# A wanted density within a set of crystals that contain hafnium

We have 13 crystals that contain hafnium and want one with a density of 9.87 g/cm³, give or take 0.30 g/cm³. The density is calculated with r2SCAN, using the unnamed code, for one crystal at a time.

We do know one thing in advance: the mean atomic mass of each candidate, listed below.

```
candidate  structure  mean atomic mass (u)
HfNbC2         P-6m2                    74
Hf3TaSiGe       Ama2                   136
HfSiO4         P-6m2                    45
HfTiNbVO8         Cm                    42
HfAu2PbO4      P-3m1                   105
HfNb2VC4         R3m                    58
HfTaN2         P-3m1                    97
KHf2FeO6        Amm2                    55
Hf2Al         I4/mcm                   128
K2HfRuO6       Fm-3m                    45
ZrHf3CN3        Amm2                    85
HfOs2       P6_3/mmc                   186
HfSn2         P6_222                   139
```

The search is guided by a trend seen in earlier results for crystals that contain hafnium, where a higher mean atomic mass mostly goes with a higher density.

For K2HfRuO6, our first candidate, the calculation gives 5.94 g/cm³.

Since we are below the target, we move to a higher mean atomic mass. The candidate is ZrHf3CN3 (85 u), and it gives 11.83 g/cm³.

A straight line through the last two results puts the target at a mean atomic mass of about 72 u. Of the candidates left, HfNbC2 comes nearest, with 74 u, and it gives 9.97 g/cm³.

This crystal meets the target of 9.87 g/cm³ within the tolerance, so it is the one we were looking for. The search took three runs.